### Finding the biaxial strain in the (001) plane that gives Ti4C3N (Pm-3m) a chosen volume per atom

At which biaxial strain in the (001) plane does the volume per atom of Ti4C3N (Pm-3m) reach 9.814 Å³, within 0.030 Å³? Calculations with PET-MAD-S 1.6 in UPET answer this. Results can be obtained at -1.6, -0.8, 0, +0.8 and +1.6 % only.

The search starts at +0.8 %. The result is 10.174 Å³. So far the value is too high. It is known that stretching a crystal usually gives it more volume. This points to 0 % as the next setting. The result is 10.050 Å³. By a straight line through the last two results, the target lies at about −1.52 %. The nearest setting available is −1.6 %. There the result is 9.801 Å³. This is within the tolerance of the target. The search ends with three runs in total.